Search over the pressure for CdTe (zinc blende), target elastic constant C11 58.89 GPa, tolerance 0.90 GPa. Method PBEsol, program VASP 6.6.1. Settings that can be run are limited to 0, 1.5, 3 and 4.5 GPa.

Initial setting 0 GPa. Result: 52.83 GPa.

The starting setting was the end of the available range, and its value was too low. The search can move in one direction only. Next: 1.5 GPa, giving 58.95 GPa. That meets the target 58.89 GPa within tolerance. Search stopped after two runs.